Among 13 crystals that contain germanium, a crystal with a band gap of 4.0 eV, within 0.2 eV, is sought. Each candidate is calculated in turn with r2SCAN using VASP 6.6.1. All structures were relaxed with LDA before these calculations.

Known values of mean atomic mass for all candidates are given below.

| candidate | structure | mean atomic mass (u) |
|---|---|---|
| MoGeO4 | I-4m2 | 39 |
| Na2GeO3 | Cmc2_1 | 28 |
| Ge2N2O | Cmc2_1 | 38 |
| GePb6C5 | P3m1 | 115 |
| SiGeO4 | Pmn2_1 | 27 |
| Si3GeO8 | C2/m | 24 |
| LaAlGe | I4_1md | 80 |
| GeSn5C4 | Imm2 | 71 |
| MoSiGe | Cm | 66 |
| MgGe2O4 | Imma | 33 |
| MgGePb2N4 | I-4 | 71 |
| Sc2GeTe2S2 | I-4m2 | 69 |
| GeSeS | Cc | 61 |

The choice of candidates follows a trend seen in earlier results for crystals that contain germanium, where a higher mean atomic mass mostly goes with a smaller band gap.

Candidate 1 is MoSiGe, and the result is 0.0 eV. Too low. Moving to a lower mean atomic mass, the next candidate is Si3GeO8 (24 u), with a result of 5.0 eV. A straight line through the last two results puts the target at a mean atomic mass of about 32 u. Of the remaining candidates, MgGe2O4 comes nearest (33 u) and gives 1.5 eV. The linear estimate from the last two results is a mean atomic mass of about 27 u. SiGeO4, with 27 u, is the nearest remaining candidate. Its result is 4.0 eV. This matches the target within the tolerance, so this crystal is the one sought.